Dependence of the Debye temperature of B2SbP (R3m) on strain along [0001] under uniaxial stress

The question is at which strain along [0001] under uniaxial stress the Debye temperature of B2SbP (R3m) reaches 620 K, within 1 K. Calculations with PBEsol in Quantum ESPRESSO answer it. Calculations are available only at -3, -1.5, 0, +1.5 and +3 %, so the answer must be chosen from these settings.

A first calculation at −3 % yields 635 K. The opening run, at the outermost setting, returned a value that is too high. The remaining candidates all lie on one side of it, so −1.5 % follows, with a result of 633 K. Moving on in the same direction to 0 % gives 630 K, since the previous step had not gone far enough. Still short of the target, the search continues in the same direction at +1.5 %, which yields 626 K. A straight line through the two latest results gives about +3.8 % for the target. The nearest available setting, +3 %, yields 620 K. The result is within the tolerance, which ends the search after five runs.